The task is to find which of 9 films with (110) faces has an electron affinity of 4.12 eV, within 0.07 eV. The electron affinity is calculated for one candidate at a time with PBE in GPAW 26.7.0. The calculations used structures previously relaxed with PBEsol.

Values of band gap for the candidates, as obtained in earlier calculations, are collected below.

\begin{tabular}{lrrr}
\hline
candidate & crystal structure & film & band gap (eV) \\
\hline
Pb3TeSe2(110) & I4/mmm & 12.5 Å & 0.73 \\
AlCuSe2(110) & I-42d & 5.9 Å & 0.72 \\
SrCaPBr(110) & – & 9 Å, Ca at the surface & 0.63 \\
InN(110) & zinc blende & 8.8 Å & 0.47 \\
LiAgTe(110) & half-Heusler & 4.6 Å & 1.44 \\
SiC(110) & zinc blende & 6.2 Å, H-capped & 2.44 \\
GaN(110) & zinc blende & 14.6 Å & 1.68 \\
ZnSe(110) & zinc blende & 13.9 Å & 1.78 \\
SiO2(110) & C222\_1 & 4.3 Å & 5.96 \\
\hline
\end{tabular}

Earlier results show that for films with (110) faces the electron affinity is mostly smaller when the band gap is larger. The choice of candidates follows this trend. Starting with AlCuSe2(110), the calculated electron affinity is 4.52 eV. As the result lies above the target, GaN(110) is chosen next for its larger band gap of 1.68 eV. It yields 4.12 eV. This lies within the tolerance, which identifies this crystal as the one sought.